A value of the pressure is looked for at which the minimum direct gap of MgSn5O6 (P4mm) lies within 0.01 eV of 2.07 eV. The calculations are done in GPAW 26.7.0 with HSE06@PBE. A different method, rev-vdW-DF2, had been used to relax the crystal structures before these calculations were made. It should be kept in mind that runs are possible at 0, 1.5, 3, 4.5 and 6 GPa and at no other settings.

The first run is made at 0 GPa, and a value of 2.10 eV is obtained.

The first run was made at an end of the range, and the value obtained was too high. Only the settings on one side therefore remain, so 3 GPa is tried next. It gives 2.07 eV. The difference from the target, 2.07 eV, is now within the tolerance, so the search can be ended.